The strain along [1-100] under uniaxial stress at which the uniaxial stress of W2TeS3 (P3m1) reaches 1.07 GPa, within 0.20 GPa, is sought by calculations with rev-vdW-DF2 in VASP. Calculations are available for -1, -0.5, +0.5 and +1 % only.

At +1 %, the first run yields 1.99 GPa.
So far the value is too high. +0.5 % is tried next, since more stretching needs more tensile stress. It gives 1.01 GPa.
The target of 1.07 GPa is met within the tolerance, and the search is stopped.